Which of 12 crystals of three elements has a maximum zone-centre phonon frequency without LO shift of 534.4 cm⁻¹, within 10.0 cm⁻¹? The maximum zone-centre phonon frequency without LO shift was calculated for one candidate at a time with rVV10 in the unnamed code.

The table below lists the mean atomic mass of each candidate, which is already known.

```
candidate	structure	mean atomic mass (u)
SiSeS	P2/m	46
W2TeSe3	P3m1	122
GeSnS2	Pmn2_1	64
ZnGeO2	P4mm	43
ZnSnS2	P-6m2	62
CdSnS2	P4/mmm	74
ZrSeS	P3m1	67
AsTeI	P3m1	110
Ga2Sn2Te5	P-3m1	113
ZrSn3S8	P-3m1	59
TiPdS4	P2/m	47
MoSnS4	P-6m2	57
```

Among crystals of three elements, a higher mean atomic mass has in earlier results mostly gone together with a lower maximum zone-centre phonon frequency without LO shift, and the search makes use of this.

Starting with AsTeI, the result is 199.6 cm⁻¹. The value lies below the target. ZnGeO2, whose mean atomic mass is lower at 43 u, is therefore calculated next and gives 536.0 cm⁻¹. This crystal meets the target within the tolerance and is the one sought.